For HfO2 (Pnma), the biaxial strain in the (100) plane giving a minimum direct gap of 5.177 eV, within 0.010 eV, was sought. The runs used HSE06@PBE in GPAW. The geometries used here came from an earlier relaxation with r2SCAN. Runs were available for -2.25, -1.5, -0.75 and 0 %, and only for these.

The search began at -1.5 %, which gave 4.976 eV. Too low so far. The direction could not be told from one run, so a run at -2.25 % was added, which gave 4.878 eV. From the last two runs, a linear estimate placed the target near +0.04 %. Since 0 % was the closest available setting, it was used, giving 5.176 eV. This lay close enough to 5.177 eV, and the search was ended after three runs.